**Matching a target ionisation energy among films with (0001) faces**

Which of 9 films with (0001) faces has an ionisation energy of 5.91 eV, within 0.06 eV? The ionisation energy is calculated with PBE+D3 in GPAW 26.7.0, one candidate at a time. Before these calculations, the crystal structures were relaxed with PBE.

The table below shows each candidate's band gap, as found in earlier calculations.

| candidate | crystal structure | film | band gap (eV) |
|---|---|---|---|
| Ge15P2N18(0001) | – | 8 Å, P at the surface | 0.91 |
| Al2O3(0001) | R-3c | 17.5 Å | 4.79 |
| K3P(0001) | P6_3/mmc | 15.2 Å | 0.25 |
| Ge15Sb2N18(0001) | – | 8 Å, Sb at the surface | 0.72 |
| Ge3N4(0001) | – | 8 Å, N at the surface | 0.64 |
| AlGaO3(0001) | R-3 | 4.5 Å | 2.71 |
| In2O3(0001) | R-3c | 9.8 Å | 1.34 |
| Si3N4(0001) | P6_3/m | 5.9 Å | 2.24 |
| Ge15As2N18(0001) | – | 8 Å, As at the surface | 0.85 |

Earlier results for films with (0001) faces show that those with a larger band gap mostly have a higher ionisation energy, which helps guide the choice.

1. The first candidate is K3P(0001), with an ionisation energy of 2.11 eV.
2. Below target. Next is AlGaO3(0001), chosen for its larger band gap (2.71 eV), and it gives 5.96 eV.

This crystal fits the target, and the search ends here.